Using PBEsol in VASP, we calculate the density of states near the Fermi level of 13 crystals of space group I4/m, one at a time, until we find one at 0.639 states/eV per atom within 0.020 states/eV per atom.

Earlier calculations provide the mean nearest-neighbour distance of every candidate, as listed here.

| candidate | mean nearest-neighbour distance (Å) |
|---|---|
| Sr2TiIrO6 | 2.086 |
| La2GaRuO6 | 2.062 |
| La2InRuO6 | 2.114 |
| VW4N5 | 2.102 |
| Li4NbO4 | 1.924 |
| Ba2CuWO6 | 2.101 |
| Zr5Se4 | 2.755 |
| ScAu4 | 2.868 |
| Ca2TiTaO6 | 2.068 |
| Ti5Se4 | 2.583 |
| HfTi4N5 | 2.093 |
| La2AlRuO6 | 2.015 |
| Hf5Te4 | 2.905 |

Among crystals of space group I4/m, a larger mean nearest-neighbour distance usually goes with a higher density of states near the Fermi level, according to earlier results. This helps us decide which candidate to try next. The first candidate is Ca2TiTaO6, and its density of states near the Fermi level comes out at 0.241 states/eV per atom. That is too low, so next we take a crystal with a larger mean nearest-neighbour distance: Zr5Se4, whose mean nearest-neighbour distance is 2.755 Å. It gives 0.645 states/eV per atom. This is the crystal that meets the target, found after two runs.